Here we search 13 crystals that contain rubidium for a minimum direct gap of 2.6 eV, allowing 0.2 eV either way. Every calculation is an HSE06@PBE run in GPAW 26.7.0, made for one candidate before moving on. The crystal structures had been relaxed beforehand with PBEsol. The table lists the candidates together with their mean atomic masses, which are already known.

```
candidate,structure,mean atomic mass (u)
RbLaS2,R-3m,72
Rb2Se,antifluorite,83
Rb3Sb,Fm-3m,95
RbKBrF,Pmmm,56
RbAlH8N4,P4/n,13
RbGaO2,Fd-3m,47
CsRbSiI5Br,Imm2,107
RbLiSe,P4/nmm,57
Rb2BaZnF6,P4/mmm,49
Rb2CaH4,I4/mmm,31
RbClO3,P2_1/m,34
Cs5RbF6,P-3m1,72
Rb2PdF6,Fm-3m,43
```

Previous results for crystals that contain rubidium suggest that a higher mean atomic mass generally accompanies a smaller minimum direct gap. The choice of candidate is guided by this.

The search opens with Rb2BaZnF6, which gives 5.9 eV.

Since the value is too high, we choose Rb3Sb, with a higher mean atomic mass of 95 u, and obtain 1.4 eV.

Drawing a straight line through the two most recent results, we expect the target near a mean atomic mass of 83 u. The closest remaining candidate is Rb2Se, at 83 u, which yields 3.1 eV.

The search closes without a result. Both the rule used to choose candidates and the values computed so far point to a mean atomic mass in the interval from 83 u to 95 u, and no candidate left untested lies in it. Of the crystals examined, Rb2Se came closest, at 3.1 eV.